**Selection of crystals that contain tantalum by elastic constant C33**

The question was which of 10 crystals that contain tantalum had an elastic constant C33 of 710.7 GPa, within 20.0 GPa. The elastic constant C33 was calculated for one candidate at a time with PET-MAD-S 1.6 in UPET.

The following table lists the formation energy of every candidate, as obtained in earlier calculations.

| candidate | formation energy (eV/atom) |
|---|---|
| Ta2Nb3N5 (P-6m2) | -1.3663 |
| TaNb4VN6 (P-62m) | -1.3514 |
| Sc2TaNbN4 (P-6m2) | -1.9068 |
| TaMo3As4 (P-6m2) | -0.3450 |
| TaNb6P7 (R-3m) | -0.6626 |
| Ta4CN (P312) | -0.8747 |
| TaW2Mo3 (P4/mmm) | -0.0794 |
| TaVGe (P3m1) | 0.0722 |
| TaV2Si3C6 (P3m1) | -0.1495 |
| Ta3WC4 (R-3m) | -0.4927 |

In earlier results for crystals that contain tantalum, those with a higher formation energy tended to have a lower elastic constant C33. Candidates were chosen with this in mind.

First, TaMo3As4 was taken, giving an elastic constant C33 of 410.7 GPa. Since the value fell short of the target, the next candidate was Ta2Nb3N5, with a lower formation energy of -1.3663 eV/atom. Its result was 717.9 GPa. With this result the crystal sought was found, and no further candidates were calculated.